Which of 12 films with (110) faces that contain antimony has a work function of 4.16 eV, within 0.04 eV? The search answers this by calculating one candidate at a time with PBE in VASP. Earlier calculations give the mean nearest-neighbour distance for every candidate. They are listed below.

| candidate | crystal structure | film | mean nearest-neighbour distance (Å) |
|---|---|---|---|
| MnSb3P(110) | – | 8 Å, P at the surface | 2.49 |
| CdAuSb(110) | half-Heusler | 4.7 Å | 2.77 |
| MnPtSb(110) | half-Heusler | 4.4 Å | 2.57 |
| ZrCoSb(110) | half-Heusler | 6.5 Å | 2.55 |
| LiPd2Sb(110) | Heusler | 9.0 Å | 2.68 |
| Fe3Sb3Se4O8(110) | – | 7 Å, Se at the surface | 2.05 |
| SnSb(110) | P4/mmm | 8.7 Å | 2.95 |
| PdBiSb(110) | P-1 | 9.4 Å | 2.73 |
| Ni3Sn2Sb2(110) | C2/m | 7.7 Å | 2.55 |
| GaSb(110) | P4/mmm | 11.6 Å | 2.84 |
| BSb(110) | zinc blende | 5.6 Å | 2.26 |
| MnSb4(110) | C2/m | 7.9 Å | 2.70 |

Within films with (110) faces that contain antimony, the work function is mostly smaller where the mean nearest-neighbour distance is larger. This rule from earlier results directs the search. MnPtSb(110) is calculated first. It gives 4.40 eV. Too high a value calls for a larger mean nearest-neighbour distance. The next candidate is PdBiSb(110), at 2.73 Å. The result is 3.83 eV. A linear estimate from the last two results gives a mean nearest-neighbour distance of about 2.64 Å. The closest remaining candidate is LiPd2Sb(110), with 2.68 Å. Its result is 4.15 eV. This is within the tolerance. This crystal is the one sought.